The question is at which share of Bi replaced by As the lattice parameter a of AlGaBiSb (R3m) reaches 7.5195 Å, within 0.0200 Å. Calculations with PET-MAD-S 1.6 in UPET answer it. Calculations are available only at 0, 33.3, 66.7 and 100 %, so the answer must be chosen from these settings.

The search begins at 0 % with a value of 7.6673 Å. The value from the first run, made at a limiting setting, exceeds the target. The search therefore continues on the only side left, where 66.7 % gives 7.3731 Å. A straight line through the two latest results gives about 34 % for the target. The nearest available setting, 33.3 %, yields 7.5186 Å. The result is within the tolerance, which ends the search after three runs.

All runs discussed so far are collected in the following table in chronological order.

```
share replaced (%)   a (Å)
0                   7.6673
66.7                7.3731
33.3                7.5186
```